Finding the strain along [001] under uniaxial stress at which In6AsP5 (Cm) reaches a given mean nearest-neighbour distance

Which strain along [001] under uniaxial stress gives In6AsP5 (Cm) a mean nearest-neighbour distance of 2.5657 Å, to within 0.0007 Å? Calculations with PET-MAD-S 1.6 in UPET 0.3.1 are used to find out. Consider only -2, -1, 0, +1 and +2 %, since runs at any other setting are not possible here.

We begin at -1 % and obtain 2.5567 Å. The current result is too low. It is known that stretching a crystal usually moves its atoms apart. The search therefore moves to +1 %, which gives 2.5641 Å.

Right direction, too small a step. At +2 % the calculation gives 2.5661 Å. The tolerance is satisfied, and the search is complete.